## Determination of the biaxial strain in the (001) plane required for a target strain normal to the plane in K2Te (antifluorite)

The aim was to identify the biaxial strain in the (001) plane at which K2Te (antifluorite) has a strain normal to the plane of 1.772 %, within 0.200 %. To this end, PBEsol calculations were carried out with Quantum ESPRESSO. The search is limited to the values -2, -1, +1 and +2 %, at which calculations can be performed.

At +1 %, a value of -0.789 % was obtained. The value obtained so far was too low. Since a crystal that is stretched in a plane usually gets thinner across it, the search moved to -1 %, which gave 0.819 %. Linear estimation from the last two runs gives approximately -2.2 %. The calculation was therefore performed at -2 %, the nearest setting available, and gave 1.661 %. The target of 1.772 % is thus met within the tolerance, and the search was concluded after three runs.

The table below gives all of the preceding runs, arranged in the order of their execution.

```
strain (%)  normal strain (%)
1                      -0.789
-1                      0.819
-2                      1.661
```